Calculations with VASP at the PBE level were carried out candidate by candidate to find which of 13 crystals of space group Pnma has a band gap of 3.87 eV within 0.20 eV. The formation energy of each candidate is known from earlier calculations and is listed in the following table.

| candidate | formation energy (eV/atom) |
|---|---|
| MgSiO3 | −2.62 |
| ZrPbS3 | −1.15 |
| V3C2 | −0.51 |
| LiTaO3 | −2.62 |
| YNi | −0.45 |
| Ba2WO5 | −2.68 |
| TiSO5 | −2.07 |
| Sc2PbTe4 | −0.96 |
| Cs3ClO | −1.40 |
| KSn3P3 | −0.21 |
| LaScO3 | −3.54 |
| HfMoC | −0.43 |
| CuAsS | −0.18 |

For crystals of space group Pnma, earlier results indicate that the band gap is mostly smaller where the formation energy is higher. We use this to guide the choice. We began with LiTaO3, whose band gap comes out as 2.50 eV. Being too low, this led us to a candidate with a lower formation energy, namely LaScO3 (−3.54 eV/atom), for which the calculation gives 3.92 eV. Since this lies within the tolerance, this crystal is the one that was looked for, and two runs were needed in all.